# Adjustment of the share of Sb replaced by P for a chosen density of K4Sb3 (Cmcm)

The question here is at which share of Sb replaced by P the density of K4Sb3 (Cmcm) reaches 1.98 g/cm³, within 0.06 g/cm³. I answered it with PET-MAD-S 1.6 calculations in UPET. I could run the calculations only at the following settings: 0, 16.7, 66.7, 83.3 and 100 %.

The starting point was 66.7 %, where the value came out as 2.45 g/cm³. The result lay above the target, and with only one run the direction was unclear. A run at 0 % gave 3.09 g/cm³.

The last step went the wrong way, so I moved to 83.3 %, on the other side, which gave 2.22 g/cm³. That step moved toward the target without reaching it. The next run, further on at 100 %, gave 1.98 g/cm³. This falls within the tolerance, and the search was complete.